How I picked one of the crystals of four elements for its band gap

Which of 9 crystals of four elements has a band gap of 1.7 eV, within 0.1 eV? I worked through them one at a time with PBEsol calculations in GPAW. Earlier calculations give the formation energy of each candidate, listed in the table below.

```
candidate            formation energy (eV/atom)
VPd2Pt2Ge (Pmmm)                          -0.21
MgTa2SiO8 (P2)                            -2.82
KSc2AgO4 (C2/m)                           -2.51
Na2ZnSnO4 (C222_1)                        -1.59
Pd2IrRuGe2 (P-6m2)                        -0.22
Zn3PbSe2S2 (Cmm2)                         -0.55
Ba2VGeS6 (P-3m1)                          -1.21
HfTi2NiSi4 (P4/mmm)                       -0.50
AlGaSeS2 (Cm)                             -0.77
```

Earlier results for crystals of four elements suggest that the band gap is mostly smaller when the formation energy is higher. That guided my choice.

For MgTa2SiO8, my first candidate, the band gap is 3.3 eV.

With the value too high, the next candidate is Na2ZnSnO4, with a higher formation energy (-1.59 eV/atom). It yields 1.7 eV.

This is the one, and the search ends here.